## Search for a given formation energy among crystals of space group Cmm2

Among 10 crystals of space group Cmm2, one is sought whose formation energy equals −3.361 eV/atom, to within 0.100 eV/atom. Candidates are calculated one after another with SevenNet-0, using SevenNet 0.13.0.

The volumes per atom of the candidates are known from previous calculations and are given below.

```
candidate    volume per atom (Å³)
ZrTi2GeO8                  11.135
Zr3NbGe2C2                 20.309
Be3CdTe2S2                 21.177
Zr3Hf2NbZn6                18.455
ZrHf2TiO8                  12.354
Zr3HfNb2Zn6                18.132
Si5GeSn2                   23.891
Al5Co3Cu4                  13.269
ZrHfTi2O8                  11.849
HfTi2Pb3O9                 13.793
```

Among crystals of space group Cmm2, previous calculations indicate that a larger volume per atom generally accompanies a higher formation energy. The search is directed accordingly.

The first calculation concerns Be3CdTe2S2 and yields a formation energy of −0.540 eV/atom. Because this value is above the target, the next calculation concerns ZrHf2TiO8, whose volume per atom is smaller, at 12.354 Å³. It returns −3.366 eV/atom. This crystal is therefore the one sought, and the search concludes.